## Finding the pressure that gives MgAgAuSn (F-43m) a chosen lattice parameter a

This search uses SevenNet-0 in SevenNet to find the pressure at which MgAgAuSn (F-43m) reaches a lattice parameter a of 6.75 Å within 0.01 Å. Runs were not possible at arbitrary settings. We could use 0, 1.5, 3 and 4.5 GPa and no others.

To start, we try 0 GPa, which gives 6.84 Å.

The result so far is too high. Since pressure usually shortens the lattice parameters, the next setting should lie on the side that corrects this, so we ran 1.5 GPa, which gave 6.80 Å.

A straight line through the last two runs reaches the target at about 3.4 GPa. The nearest available setting is 3 GPa, which gives 6.75 Å.

The value is within the tolerance, which completes the search after three runs.

The next table gathers the runs from this section in the sequence in which they were done.

```json
[
  {"pressure (GPa)": 0, "a (Å)": 6.84},
  {"pressure (GPa)": 1.5, "a (Å)": 6.80},
  {"pressure (GPa)": 3, "a (Å)": 6.75}
]
```